Candidates from crystals that contain zirconium for a given band gap

Question: which of 13 crystals that contain zirconium has a band gap of 1.616 eV, within 0.100 eV? The band gap is calculated for one candidate at a time, with PW91 in GPAW. Structures used here were first relaxed at the PBE level.

Already available for all candidates is the mean atomic mass:

| candidate | structure | mean atomic mass (u) |
|---|---|---|
| ZrHfSe4 | Pc | 98 |
| ZrPb2O6 | C222 | 67 |
| ZrWSi | P3m1 | 101 |
| ZrHfCo4Si4 | C2/m | 62 |
| ZrCdSeC | P3m1 | 74 |
| ZrTiZn2O6 | R3 | 37 |
| ZrTiSn2O6 | P4mm | 47 |
| ZrNi5 | F-43m | 64 |
| ZrSiO4 | I4_1/amd | 31 |
| ZrTiSi2 | Pmc2_1 | 49 |
| ZrHfZn2 | P4mm | 100 |
| ZrAu4S4 | I-42m | 112 |
| ZrTiO4 | P2_1/m | 34 |

Guide for the choice: in earlier results for crystals that contain zirconium, a higher mean atomic mass mostly comes with a smaller band gap.

Beginning with ZrTiZn2O6 gives 3.275 eV. Since the value is too high, a crystal with a higher mean atomic mass is chosen next. This is ZrPb2O6, with 67 u, and it gives 1.546 eV. This is the crystal that was looked for, so the search stops here.